## Screening crystals of space group P6_422 for a target band gap

Using PBE in VASP, we look for a crystal with a band gap of 1.4 eV, within 0.1 eV, among 9 crystals of space group P6_422. The candidates are calculated one by one.

We start from the mean nearest-neighbour distance of each candidate, which earlier calculations provide. The values are collected below.

```
candidate  mean nearest-neighbour distance (Å)
BSbO4                                     1.55
NbCu2                                     2.60
WSi2                                      2.58
TiO2                                      1.82
ZnSe                                      2.52
ZnTe                                      2.72
ZnO                                       2.03
ZnS                                       2.40
HfO2                                      1.95
```

Earlier results for crystals of space group P6_422 show that those with a larger mean nearest-neighbour distance mostly have a smaller band gap. We use this to guide the choice. We start with NbCu2. Its band gap is 0.0 eV. That is too low, so the next candidate should have a smaller mean nearest-neighbour distance: ZnS, with 2.40 Å. It gives 1.4 eV. That is close enough to the target of 1.4 eV, so the search ends with this crystal after two runs.